We search 12 crystals of space group Amm2 for one with a shear modulus of 32.7 GPa to within 6.0 GPa. Candidates are calculated one after another using PET-OMAD-S in UPET. The volume per atom of each candidate is known from earlier calculations and is listed in the following table.

| candidate | volume per atom (Å³) |
|---|---|
| TaNbN2 | 10.7 |
| La2InSi | 28.2 |
| TiAl4Mo | 15.3 |
| Ti2Pd3WGe3 | 15.1 |
| Si15C | 18.5 |
| Ti3Ta3Si4 | 15.1 |
| Sr2Mg5Pt5 | 19.9 |
| Ti10SiGe5 | 15.6 |
| Al4GaIn3As8 | 24.7 |
| TiTaAl4 | 15.6 |
| TiVB2 | 9.6 |
| Y2Al2SiGe | 19.5 |

Earlier results for crystals of space group Amm2 show that those with a larger volume per atom mostly have a lower shear modulus. This tendency guides the choice among the candidates. We start with Si15C, which gives 55.3 GPa. The result lies above the target. Moving to a larger volume per atom, we calculate Y2Al2SiGe (volume per atom 19.5 Å³) and find 58.9 GPa. The calculation for Y2Al2SiGe does not follow the rule of thumb, since the result moves away from the target. Other factors besides the volume per atom matter, so we continue. Since the result is too high, the next candidate should have a larger volume per atom. We choose Sr2Mg5Pt5, with 19.9 Å³, and obtain 33.7 GPa. This crystal is therefore the one that was sought, and the search ends after three runs.